Target: a mean nearest-neighbour distance of 1.932 Å for Ti2AlGaO6 (R3), within 0.002 Å. To get there, the biaxial strain in the (0001) plane is changed and each run is calculated in VASP 6.6.1 with PBEsol. The available settings are -1.5, 0, +1.5 and +3 %, and no others can be run.

Run 1, at 0 %, yields 1.920 Å.

So far the value is too low. Known from physics: stretching a crystal usually moves its atoms apart. Next run uses +1.5 % and gives 1.929 Å.

Not yet at the target, though the trend is right. At +3 % the result is 1.937 Å.

No setting meets the tolerance. The target of 1.932 Å lies between the results of +1.5 % and +3 %, which are neighbours, but neither is close enough. Closest is +1.5 %, at 1.929 Å. A straight line between the two results reaches the target at about +2.1 %.